## Which biaxial strain in the plane normal to [111] gives MgO (rock salt) the volume per atom we want?

The task is to find the biaxial strain in the plane normal to [111] at which MgO (rock salt) has a volume per atom of 9.47 Å³, within 0.03 Å³. I use PBEsol in the unnamed plane-wave code for the calculations. I can only run the calculations at -1.03, 0, +0.76, +2.47 and +2.61 %, so the answer must be picked from these settings.

Starting at 0 %, I obtain 9.35 Å³.

The current result is too low. I use the fact that stretching a crystal usually gives it more volume to choose the side, and run +0.76 %. The result is 9.47 Å³.

The result lies within the tolerance, so I am done after two runs.